# Choice of the biaxial strain in the (110) plane for a prescribed volume per atom of BaTiO3 (cubic perovskite)

Objective: the biaxial strain in the (110) plane at which BaTiO3 (cubic perovskite) has a volume per atom of 12.74 Å³, to within 0.06 Å³. Method: PBE as implemented in Quantum ESPRESSO. Calculations are available only at the following settings: -3, -1.5, 0, +1.5 and +3 %.

The first run, at 0 %, gives 13.06 Å³.

The current value is too high. Since stretching a crystal usually gives it more volume, the next run uses -1.5 % and gives 12.78 Å³. As this is within tolerance of the target value, no further runs are needed.